**Search over share of Ge replaced by Si for a chosen lattice parameter b of GeSn (Imm2)**

At which share of Ge replaced by Si does the lattice parameter b of GeSn (Imm2) come to 14.2359 Å, within 0.0090 Å? This was determined from PET-OMat-S calculations in UPET. It should be kept in mind that calculations are possible at 0, 25, 50, 75 and 100 % and at no other settings.

Starting at 75 %, the result is 14.1156 Å. This is too low, and from one run the direction to go is not known, so a second run is made at 25 %. It gives 14.2639 Å.

The results at 25 % and 75 % bracket the target. A run at 50 %, between the two, yields 14.2193 Å. No available setting reaches the target of 14.2359 Å within tolerance. It is bracketed by the neighbouring settings 25 % and 50 %, of which 50 % is closer, with 14.2193 Å. From a straight line between the two results, the target would be met at about 41 %.

For reference, the complete set of runs is given below, in the order in which they were performed.

\begin{tabular}{lr}
\hline
share replaced (\%) & b (Å) \\
\hline
75 & 14.1156 \\
25 & 14.2639 \\
50 & 14.2193 \\
\hline
\end{tabular}